Which biaxial strain in the (110) plane gives GaBP2 (P-4m2) a mean nearest-neighbour distance of 2.1224 Å, within 0.0020 Å, is the question here, and calculations with rSCAN in VASP settle it. Only the settings -1.2, 0, +1.2 and +2.4 % enter the calculations, so the answer must come from among them.

Starting at -1.2 %, we find 2.1004 Å.

The search now has a value that is too low. Because stretching a crystal usually moves its atoms apart, it turns to +1.2 %, and this run produces 2.1219 Å. With this result inside the tolerance, the search concludes.